PBEsol calculations in VASP are used to find the biaxial strain in the (001) plane at which ScIn3N4 (Pm-3m) has a minimum direct gap of 0.899 eV, to within 0.020 eV. The available settings are -4.5, -3, -1.5 and 0 %, and no runs can be made at other values.

Run 1 at 0 % yields 0.747 eV. With the first run at one end of the range and its value too low, there is only one direction left to search. -3 % comes next and yields 1.049 eV. A straight line through the last two runs reaches the target at about -1.5 %. Nearest available setting: -1.5 %, giving 0.892 eV. That lies close enough to the target of 0.899 eV, and the search stops here after three runs.